### Adjusting the volume per atom of CeNi4Si (Cmmm) by biaxial strain in the (001) plane

This section describes a search for the biaxial strain in the (001) plane that brings the volume per atom of CeNi4Si (Cmmm) to 13.62 Å³, within 0.02 Å³. All runs use SevenNet-l3i5 in SevenNet. Runs can be carried out at -1.5, -0.75, 0, +0.75 and +1.5 % only.

The search begins at 0 %, where the result is 13.80 Å³.
The present value is too high. As stretching a crystal usually gives it more volume, the appropriate next setting is -0.75 %. The calculation at this setting gives 13.69 Å³.
Fitting a straight line to the two most recent runs gives an estimate of about -1.23 %. The nearest setting that can be used is -1.5 %, where the result is 13.58 Å³.
The target of 13.62 Å³ lies between the results for -1.5 % and -0.75 %, which are neighbouring settings, but neither result is within the tolerance. The closer of the two is -1.5 %, with 13.58 Å³. Linear interpolation between the two results places the target at about -1.23 %.